Candidates among crystals that contain antimony for a chosen elastic constant C44

This entry records a search among 15 crystals that contain antimony for one with an elastic constant C44 of 96.49 GPa, within 4.00 GPa. Candidates are calculated one after another with PBEsol, using GPAW. Each candidate's mean nearest-neighbour distance is already known from earlier work and is given in the table below.

\begin{tabular}{lrr}
\hline
candidate & structure & mean nearest-neighbour distance (Å) \\
\hline
Rh2Sb & antifluorite & 2.5878 \\
ScPdSb & half-Heusler & 2.7227 \\
B2SbAs & P3m1 & 2.1184 \\
NiSb & NiAs type & 2.5621 \\
B3SbAs2 & I-4m2 & 2.1123 \\
AlIn2Sb3 & I-4m2 & 2.7416 \\
Al2InSbP2 & I-4m2 & 2.4715 \\
KHgSb & P6\_3/mmc & 3.1005 \\
GaIn2SbAs2 & I-4m2 & 2.6010 \\
CsNa2Sb & Heusler & 3.4575 \\
CsSbO3 & cubic perovskite & 2.2349 \\
Ag3Sb & Cu3Au type & 2.9692 \\
Cs2NaSbCl6 & Fm-3m & 2.8676 \\
TaFeSb & half-Heusler & 2.5501 \\
Al3Sb2As & I-4m2 & 2.5770 \\
\hline
\end{tabular}

Among crystals that contain antimony, a larger mean nearest-neighbour distance has mostly gone with a lower elastic constant C44 in earlier results. The search uses this to pick the next candidate.

1. The search starts with KHgSb, which gives 9.51 GPa.
2. Too low, so CsSbO3 is chosen next for its smaller mean nearest-neighbour distance of 2.2349 Å. Its result is 98.48 GPa.

This is the crystal that matches 96.49 GPa, so the search finishes here.